Searching crystals of space group Cmmm for a chosen minimum direct gap

Which of 10 crystals of space group Cmmm gives a minimum direct gap of 1.382 eV? We accept results within 0.070 eV. Calculations use LDA+U in SIESTA, one candidate at a time.

Earlier calculations cover the mean nearest-neighbour distance of each candidate. The values are collected in this table.

| candidate | mean nearest-neighbour distance (Å) |
|---|---|
| GeSnO4 | 1.9285 |
| Sr3Ti2SnO9 | 2.0984 |
| Ba3Ti2SnO9 | 2.1430 |
| Ca3Ti2SnO9 | 2.0523 |
| Ba3ZrHf2O9 | 2.2311 |
| Ba3ZrSn2O9 | 2.2246 |
| SnSiO4 | 1.8298 |
| TiGeO4 | 1.9137 |
| HfGeO4 | 1.9350 |
| Ti2SnPb3O9 | 2.1027 |

For crystals of space group Cmmm, earlier results link mean nearest-neighbour distance and minimum direct gap. A larger mean nearest-neighbour distance usually means a larger minimum direct gap. The choice follows that link. For Ba3Ti2SnO9, the first candidate, we get 2.783 eV. Too high. We move to a smaller mean nearest-neighbour distance and try GeSnO4 (1.9285 Å). The result is 0.651 eV. The result is below the target. The next candidate should have a larger mean nearest-neighbour distance. We take Ca3Ti2SnO9, whose mean nearest-neighbour distance is 2.0523 Å, and get 3.102 eV. A straight line through the last two results puts the target at a mean nearest-neighbour distance of about 1.9654 Å. Of the remaining candidates, HfGeO4 comes nearest (1.9350 Å). It gives 1.409 eV. This is the crystal the search was after. It took four runs to find it.